## Search over biaxial strain in the (110) plane for a chosen density of MoSi2 (I4/mmm)

I looked for the biaxial strain in the (110) plane that gives MoSi2 (I4/mmm) a density of 6.167 g/cm³, allowing 0.020 g/cm³ either way. The calculations use PBE in VASP 6.6.1. The available runs cover -1.5, -0.75, 0, +0.75 and +1.5 % and nothing in between.

Starting at 0 %, I obtain 6.198 g/cm³. At this point the value was too high, and it is known that stretching a crystal usually lowers its density. Following that, I tried +1.5 %, which gave 6.047 g/cm³. The runs at 0 % and +1.5 % bracket the target. Next is +0.75 %, between the two: 6.122 g/cm³. This search has no successful setting. Between the neighbouring settings 0 % and +0.75 % the result passes the target of 6.167 g/cm³, but neither run lands within the tolerance. I record 0 %, at 6.198 g/cm³, as the closest. A straight line between the two results crosses the target at about +0.31 %.